For BiClO (P4/nmm), the aim is to find the strain along [001] under uniaxial stress at which the transverse strain comes to 0.36 % within 0.03 %. Calculations with r2SCAN+D4, carried out in VASP, settle the matter. The search is confined to the settings -2, -1, +1 and +2 %, since these are the only ones at which a run can be made.

We begin at -1 %, where the calculation gives 0.17 %.

It is known that a crystal that is stretched in one direction usually shrinks across it. With the current value too low, this fixes the side on which the search must continue, and the run with -2 % returned 0.36 %. This lies within the tolerance, and the search ends here.